The aim is to find, among 9 crystals of space group Cmc2_1, one with a minimum direct gap of 4.381 eV, within 0.100 eV. Candidates are calculated one after another with HSE06 in VASP.

The table below gives the volume per atom of every candidate, taken from earlier calculations.

| candidate | volume per atom (Å³) |
|---|---|
| Mg2PN3 | 10.701 |
| BaSrSnO4 | 15.628 |
| Si3GeC2 | 13.101 |
| Si2N2O | 11.880 |
| K2S3 | 28.031 |
| LaTaO4 | 13.681 |
| BaCaSnO4 | 15.084 |
| Ag2GeS3 | 22.617 |
| BaSnPbO4 | 16.213 |

Among crystals of space group Cmc2_1, a larger volume per atom mostly goes with a smaller minimum direct gap, according to earlier results. The search uses this as a guide. LaTaO4 is calculated first. The result is 5.096 eV. Too high. The search moves to a larger volume per atom and takes BaSnPbO4 (16.213 Å³). Its result is 4.432 eV. This is the crystal the search was aiming for.